Exercise: screening crystals of space group I4/mcm by effective electron mass

Among 10 crystals of space group I4/mcm, one with an effective electron mass of 0.382 mₑ, within 0.010 mₑ, is to be found. Candidates are calculated one by one with r2SCAN in VASP.

Earlier calculations give the band gap of each candidate, listed in the table below.

```
candidate	band gap (eV)
K4PbTe3	1.38
CdTiO3	2.30
HgPbSe2	0.38
Cs3MgBr5	4.57
AlGaS2	0.36
SrHfO3	4.65
MgPbSe2	0.34
CsHF2	7.31
BaZrO3	3.73
YTlSe2	1.70
```

Among crystals of space group I4/mcm, a larger band gap mostly goes with a larger effective electron mass, according to earlier results. This helps us choose the next candidate.

The first candidate is AlGaS2, and its effective electron mass comes out as 0.280 mₑ.

The result is below the target. The next candidate should have a larger band gap, so we take YTlSe2 (1.70 eV) and obtain 0.381 mₑ.

The result fits the target of 0.382 mₑ, so this is the crystal we wanted. In all, the search took two runs.